The aim here is to find the biaxial strain in the (001) plane at which LaH2 (fluorite) attains a density of 5.303 g/cm³, to within 0.006 g/cm³. The density is computed with PBEsol in the unnamed plane-wave code. It should be kept in mind that the calculations were restricted to 0, +1, +2 and +3 %.

A first calculation at 0 % gives a value of 5.343 g/cm³. The current value is too high, and the physics offers a clear guide here: stretching a crystal usually lowers its density. Following this, the search turns to +2 %, where the value is 5.263 g/cm³. From a linear estimate based on the last two runs, the target should lie near +1.0 %. A run at the nearest available setting, +1 %, gives 5.303 g/cm³. The value falls within the tolerance, and the search stops here, having used three runs.

The following table summarizes each of the runs described above, in order of execution.

| strain (%) | density (g/cm³) |
|---|---|
| 0 | 5.343 |
| 2 | 5.263 |
| 1 | 5.303 |